The task is to find the pressure at which Sn2SeS3 (Cm) has a lattice parameter a of 23.7634 Å. A result within 0.1000 Å counts. We use r2SCAN+rVV10 in VASP 6.6.1. The available settings are 0, 1.5, 3 and 6 GPa. No values in between can be computed here.

The first run is at 0 GPa. It gives 25.0319 Å. We are too high at the moment. Recall that pressure usually shortens the lattice parameters. This points us to 1.5 GPa, which gives 24.2175 Å. Fit a straight line to the last two points. The target falls at roughly 2.3 GPa. So we run at 3 GPa, the nearest setting. We get 23.7113 Å. This is within the tolerance, and the search ends. In total we made three runs.